Searching crystals of three elements for a target volume per atom

Among 17 crystals of three elements, we want the one that reaches a volume per atom of 9.44 Å³, within 0.50 Å³. We compute the volume per atom with r2SCAN in VASP, one crystal after another. We start with what we have, the mean atomic mass of every candidate:

```
candidate                  mean atomic mass (u)
Al4Ni3Ag (Im-3m)                          48.98
V12AlSn3 (Pmmm)                           62.15
ScAlN2 (I-42d)                            24.99
Nb6B3C (Amm2)                             60.19
NbRhSn (half-Heusler)                    104.84
Sr2LiPt (R3m)                             94.32
B2AsN (Pm)                                27.64
LuGaO3 (cubic perovskite)                 58.54
MnFeO3 (R3c)                              31.76
TaAl2Ru (I-4m2)                           84.00
Al4As3P (Pm-3m)                           45.46
ZnGeAs2 (R3m)                             71.96
Cd3Os4Si3 (C2/m)                         118.24
MgZn3O4 (Cmmm)                            35.56
Pd4Se3S5 (R3)                             68.57
Al2Ni3Cu3 (Pmm2)                          52.59
MgFeO2 (P4/mmm)                           28.04
```

Here the mean atomic mass helps us. For crystals of three elements, earlier results show that a higher mean atomic mass mostly means a larger volume per atom, so we pick candidates accordingly.

1. The first candidate is MnFeO3, which gives 10.05 Å³.
2. Too high. We move to a lower mean atomic mass and take MgFeO2, whose mean atomic mass is 28.04 u. It gives 9.55 Å³.

That matches what we want, so this crystal is our answer.